# Screening of crystals that contain tin for transverse speed of sound

The aim is to find, among 11 crystals that contain tin, one with a transverse speed of sound of 3.2 km/s to within 0.1 km/s. Candidates are calculated one after another using r2SCAN in the unnamed plane-wave code. Earlier calculations give the volume per atom of each candidate, as listed below.

| candidate | structure | volume per atom (Å³) |
|---|---|---|
| TiMnCo4Sn2 | P4/nmm | 13.55 |
| Si4Ge5Sn | I-4m2 | 22.65 |
| Sn4TeSe2S5 | Cm | 25.97 |
| HfTiNi2Sn2 | Pmn2_1 | 17.96 |
| SiSn | R-3m | 27.11 |
| Si3SnC4 | P-43m | 11.59 |
| Mg2SnO4 | Pbam | 11.09 |
| MgSn2Sb2 | R-3m | 28.45 |
| GeSn2Te3Se | Cm | 30.50 |
| PdPtSn2 | P-3m1 | 20.23 |
| SnSO | P2_13 | 15.67 |

Guided by earlier results for crystals that contain tin, in which a larger volume per atom mostly came with a lower transverse speed of sound, the search picks its candidates accordingly.

Calculation begins with PdPtSn2, which gives 1.9 km/s.

A smaller volume per atom is needed after this low result, and TiMnCo4Sn2, at 13.55 Å³, is calculated next, giving 3.2 km/s.

The result matches the target of 3.2 km/s within the tolerance, so this is the crystal that was looked for.